**Screening crystals that contain lead for a target formation energy**

The 10 crystals that contain lead are searched for a formation energy of 0.3400 eV/atom, within 0.0800 eV/atom, by calculating one candidate at a time with PBE in Quantum ESPRESSO. Known mean atomic mass of the candidates:

| candidate | structure | mean atomic mass (u) |
|---|---|---|
| Cs3TlPb4Br12 | Pm | 119.5 |
| MgMoPb2O6 | C2/m | 63.1 |
| Pb5Se4S | Immm | 138.4 |
| Sc2Pb | P6_3/mmc | 99.0 |
| AlGaPbTe4 | I222 | 116.3 |
| Co2PbCO | Fmmm | 70.6 |
| MnCoPb | P6_3/mmc | 107.0 |
| TiAl2PbO6 | P4/mmm | 40.5 |
| NbSnPb2O6 | P4/mmm | 72.2 |
| GePb | I-4m2 | 139.9 |

Among crystals that contain lead, those with a higher mean atomic mass have mostly had a higher formation energy in earlier results, and the choice of candidates follows this.

The first candidate is NbSnPb2O6, with a formation energy of -1.6267 eV/atom. To bring the value up, GePb with a higher mean atomic mass (139.9 u) is calculated next: 0.2937 eV/atom. The value falls inside the tolerance, so the search stops with this crystal.